Among 14 point defects in crystals that contain hafnium, we searched for one with a substitution energy of 7.4 eV, within 0.3 eV, calculating one candidate at a time with the unnamed plane-wave code at the PBEsol level.

For each candidate, the table below gives the change in volume per atom obtained in earlier calculations.

```
candidate   crystal structure                      defect  change in volume (%)
Mg2HfGeO6                  R3  Bi-doped, cell of 40 atoms                 1.174
Sr2HfRuO6                I4/m  Na-doped, cell of 30 atoms                -0.802
HfCo2             cubic Laves  Ni-doped, cell of 24 atoms                 0.507
Zr2HfTi2N5                 Cm   B-doped, cell of 30 atoms                 1.215
ZrHfSi2                P2_1/m  Ga-doped, cell of 32 atoms                 0.499
Hf3P2                    Pnma  Nb-doped, cell of 40 atoms                -0.491
HfTi4N4                  I4/m  Bi-doped, cell of 36 atoms                 3.472
Hf3SiO8                  Immm  Sb-doped, cell of 48 atoms                 2.861
HfTiSi2                Pmn2_1  As-doped, cell of 32 atoms                 0.342
HfTiN2                  P-6m2   W-doped, cell of 36 atoms                 0.098
Hf8CN4                   R-3m   O-doped, cell of 26 atoms                -0.105
HfCo2Sn               Heusler  Pd-doped, cell of 32 atoms                 1.167
ZrHfTi2Si8                 Cm  Nb-doped, cell of 24 atoms                 0.596
Hf2Mn                   Fd-3m  Co-doped, cell of 24 atoms                 0.086
```

Among point defects in crystals that contain hafnium, a larger change in volume per atom has mostly gone with a higher substitution energy in earlier results, and the choice of candidates is guided by this.

Calculated first, Nb-doped ZrHfTi2Si8 has a substitution energy of 0.5 eV. With the result below the target, we turned to Bi-doped HfTi4N4, whose change in volume per atom of 3.472 % is larger, and found 8.0 eV. On a linear estimate, the target should be met at a change in volume per atom near 3.242 %. Sb-doped Hf3SiO8, with a change in volume per atom of 2.861 %, is the nearest of the remaining crystals and gives 4.1 eV. The search therefore concludes without finding a suitable crystal. According to the guiding rule and the values obtained so far, the change in volume per atom of the wanted crystal should lie between 2.861 % and 3.472 %, but every untried candidate lies outside this window. The nearest value, 8.0 eV, was found for Bi-doped HfTi4N4.